### Progress on screening crystals that contain copper by elastic constant C12

The aim here is to find, among 9 crystals that contain copper, one with an elastic constant C12 of 84 GPa to within 4 GPa. Each candidate gets its own MACE-MPA-0 calculation in MACE, one after the other. The table below collects the volume per atom of each candidate, taken from earlier calculations.

| candidate | volume per atom (Å³) |
|---|---|
| TiCuAgRu (P4mm) | 15.14 |
| La2CuP2Se (P-6m2) | 30.85 |
| CoCu9Pt2 (P4/mmm) | 12.60 |
| VCuS2 (P-3m1) | 14.48 |
| Al3NiCuRu (P3m1) | 12.94 |
| Co2Cu (CdI2 type) | 11.30 |
| Zr3Al3Cu2Pd (P-62m) | 17.22 |
| CuAu (P4/mmm) | 15.11 |
| CdCu2GeO4 (P-3m1) | 13.52 |

Earlier results for crystals that contain copper show that those with a larger volume per atom mostly have a lower elastic constant C12. We use this to guide the choice.

Our first calculation, for La2CuP2Se, gives 29 GPa. Since we fell short, the next candidate is TiCuAgRu, whose volume per atom is smaller at 15.14 Å³. It comes out at 127 GPa. The value is too high, so we went for Zr3Al3Cu2Pd, which has a larger volume per atom of 17.22 Å³. It gives 66 GPa. After three runs, we have not found the crystal we were looking for. The results and the search rule point to a volume per atom between 15.14 Å³ and 17.22 Å³, aiming at 84 GPa, yet no candidate left to try has a value there. Of everything computed, Zr3Al3Cu2Pd came closest with 66 GPa.